Finding a wanted maximum zone-centre phonon frequency without LO shift among crystals that contain indium

Here the question is which of 15 crystals that contain indium has a maximum zone-centre phonon frequency without LO shift of 303 cm⁻¹, within 20 cm⁻¹. To answer it, I calculate the maximum zone-centre phonon frequency without LO shift with PBEsol in CP2K 2026.2, one crystal at a time.

Earlier calculations give the bulk modulus of each candidate, listed in the table below.

| candidate | bulk modulus (GPa) |
|---|---|
| AlInSbP (P3m1) | 53.4 |
| AlIn3Bi4 (P-43m) | 36.3 |
| MgAlInO4 (R3m) | 159.8 |
| InNi4Ge3 (Im-3m) | 140.3 |
| Al2InAsP2 (I-4m2) | 72.7 |
| ScInN2 (P4/mmm) | 192.4 |
| LiInTeO (Pmm2) | 35.8 |
| YInN2 (R-3m) | 168.9 |
| InAs (zinc blende) | 54.0 |
| Ca3InO (Pm-3m) | 51.7 |
| Al2GaInO6 (P-3m1) | 197.2 |
| AlIn3O6 (R3) | 173.4 |
| AlInS3 (P6_3/mmc) | 83.9 |
| InSb (wurtzite) | 40.9 |
| AlGaInSb3 (P3m1) | 43.4 |

Earlier results for crystals that contain indium show that those with a higher bulk modulus mostly have a higher maximum zone-centre phonon frequency without LO shift. I use this to guide my choice.

My first calculation is for AlInSbP, and it gives 334 cm⁻¹. The result lies above the target. Next I take AlGaInSb3, with a lower bulk modulus of 43.4 GPa, and obtain 302 cm⁻¹. With this crystal I have found the one with 303 cm⁻¹, after two runs in all.